The aim is to find the strain along [001] under uniaxial stress at which the volume per atom of AlGa2In2As5 (Cm) reaches 25.971 Å³, within 0.006 Å³. Calculations with MACE-MPA-0 in MACE are used to answer this. The choice is limited to 0, +0.5, +1 and +1.5 %, because runs were possible only at these settings.

Starting at 0 % gives a value of 25.901 Å³. Up to this point the value was too low. It is known that stretching a crystal usually gives it more volume, so the search moved to +1 % and obtained 25.959 Å³. This moved toward the target without reaching it, so we go further to +1.5 %, which gives 25.990 Å³. No available setting meets the target. The results for +1 % and +1.5 % enclose 25.971 Å³, yet both lie outside the tolerance. Of these, +1 % comes closest with 25.959 Å³. Interpolating in a straight line gives about +1.19 % for the setting that would match.